Biaxial strain in the (001) plane required for a given minimum direct gap in GaAlAs2 (P-4m2)

The biaxial strain in the (001) plane at which GaAlAs2 (P-4m2) attains a minimum direct gap of 1.093 eV, within 0.010 eV, is sought through calculations with PBEsol in VASP 6.6.1. The computed data cover only the settings -1.6, -0.8, 0, +0.8 and +1.6 %.

The first run, at 0 %, gives 1.064 eV. The result falls short of the target, and a single run fixes no direction, so a trial at -1.6 % is made, giving 1.129 eV. By a straight line through the two latest runs, the target lies at about -0.71 %, so -0.8 % is next, giving 1.098 eV. As this lies within the tolerance, no further runs are needed. The search took three runs.